**The band gap of crystals of space group P4/mmm and the choice of one crystal to match a target**

The target was a band gap of 3.20 eV, with a tolerance of 0.10 eV, and the candidates were 14 crystals of space group P4/mmm. Each run used HSE06@PBE in GPAW and covered a single candidate. All crystal structures had been relaxed beforehand with r2SCAN.

Before any runs were made, the mean atomic mass of every candidate was available, and the table listed it.

| candidate | mean atomic mass (u) |
|---|---|
| CaSn2PbO6 | 58.1 |
| Na4SeS | 33.8 |
| CsPbBrCl2 | 98.2 |
| SrCaZr2O6 | 40.6 |
| YBiCl6 | 63.8 |
| Li6BiSb | 46.5 |
| TaPbNO2 | 86.8 |
| NaLaSn2O6 | 49.5 |
| CsSnBr2Cl | 89.4 |
| MgHfAl2O6 | 35.3 |
| Sr2MgTeO6 | 42.3 |
| Ba2SO | 80.7 |
| MgZrAl2O6 | 26.5 |
| Sr3HfSn2O9 | 54.9 |

Among crystals of space group P4/mmm, earlier results showed that the band gap was mostly smaller where the mean atomic mass was higher. The search followed this trend. Starting with MgZrAl2O6, we found a band gap of 3.84 eV. Since the last result was too high, a candidate with a higher mean atomic mass was taken. For SrCaZr2O6 (40.6 u), 5.21 eV was obtained. Against expectation, SrCaZr2O6 took the result further from the target. This showed that more than mean atomic mass was involved, and the search continued. Being too high, the result led to the choice of Ba2SO, a crystal with a higher mean atomic mass of 80.7 u, which yielded 3.03 eV. Since the value was below the target, the search moved to a lower mean atomic mass with YBiCl6, at 63.8 u, which gave 3.28 eV. The value was close enough to 3.20 eV, and the search stopped with this crystal.